The goal is a band gap of 4.902 eV, within 0.040 eV, for Si3N4 (P31c). The setting to adjust is the biaxial strain in the (0001) plane, and each run uses PBE in CP2K. Structures were not relaxed with the method used here but earlier, with PBEsol. For this exercise, the available settings are limited to -3, -2, -1 and 0 %.

The search begins at 0 %, which gives 4.800 eV.
Since the starting setting was an extreme one and its result came out too low, the search can only move in one direction. Trying -2 % gives 5.165 eV.
From a linear estimate based on the last two runs, the target lies near -0.6 %. The closest setting we can use is -1 %, giving 4.995 eV.
Since 4.902 eV lies between the results for the adjacent settings -1 % and 0 %, and neither is within the tolerance, no available setting fits. The best we can report is -1 %, giving 4.995 eV. Linear interpolation between the two suggests about -0.5 %.

For reference, here are the runs just described, listed in the order in which they were done.

| strain (%) | band gap (eV) |
|---|---|
| 0 | 4.800 |
| -2 | 5.165 |
| -1 | 4.995 |